At what biaxial strain in its plane does the ionisation energy of GeSnI4 (single layer) reach 5.613 eV, within 0.009 eV? Calculations with PBEsol+D3 in SIESTA answer this. PBE was used for the relaxation that preceded these calculations. Runs are possible only at -1.5, -0.75, 0, +0.75 and +1.5 %.

The first run, at 0 %, gives 5.708 eV. That is too high. One run does not show which way to go, so we try +1.5 %. This gives 5.798 eV. By a linear estimate, the target lies at about -1.58 %. The closest available setting is -1.5 %, and it gives 5.619 eV. This is within the tolerance. The search ends.